## Search among crystals of space group P3m1 that contain nitrogen for a crystal with a prescribed elastic constant C13

It was to be determined which of 12 crystals of space group P3m1 that contain nitrogen has an elastic constant C13 of 76 GPa within 6 GPa. Candidates were calculated one after the other using UPET 0.3.1 at the PET-OMat-S level. The table below gives the formation energy of each candidate, as obtained in earlier calculations.

| candidate | formation energy (eV/atom) |
|---|---|
| Ga3InAs2N2 | 0.009 |
| GaInN2 | -0.169 |
| AlInSbN | -0.009 |
| CrWMo2N4 | -0.421 |
| AlInB2N4 | -0.385 |
| AlIn5As3N3 | 0.037 |
| Ta2NbCN2 | -0.920 |
| Ti8Al2C3N3 | -1.169 |
| AlGa2PN2 | -0.398 |
| Ti2MoCN2 | -1.083 |
| CrMoCN | -0.243 |
| CoSnN2 | 0.366 |

The selection is guided by earlier results for crystals of space group P3m1 that contain nitrogen, in which a higher formation energy mostly went with a lower elastic constant C13.

The first candidate was CrWMo2N4, for which an elastic constant C13 of 155 GPa was obtained. Since the last result was too high, a candidate with a higher formation energy was taken. For AlIn5As3N3 (0.037 eV/atom), 47 GPa was obtained. Drawing a straight line through the previous two results pointed to a formation energy of about -0.086 eV/atom. Among those left, AlInSbN (-0.009 eV/atom) was closest. Its result was 40 GPa. Contrary to the rule of thumb, the result for AlInSbN departed from the target. The formation energy alone is thus insufficient as a guide, and the search was continued. A result below the target was obtained, so CrMoCN was selected, having a lower formation energy of -0.243 eV/atom. The calculation gave 227 GPa. The value exceeds the target. Accordingly, GaInN2, whose formation energy is higher at -0.169 eV/atom, was calculated next and yielded 73 GPa. This crystal is therefore the one that was sought, and the search is ended.